For GaP (wurtzite), the shear strain between [0001] and [11-20] that brings the minimum direct gap to 1.240 eV within 0.005 eV was sought through calculations with PBEsol in the unnamed code. The settings available for the runs are limited to 0, +1.8, +3.6 and +5.4 %.

Initially, a value of 1.291 eV was obtained at 0 %. With the first run placed at the end of the range and its value found to be too high, the settings on one side were excluded. The calculation at +3.6 % followed and gave 1.239 eV. This result is within the tolerance, so the search was concluded. By interpolation between the runs, a value of exactly 1.240 eV would be reached at about +3.53 %.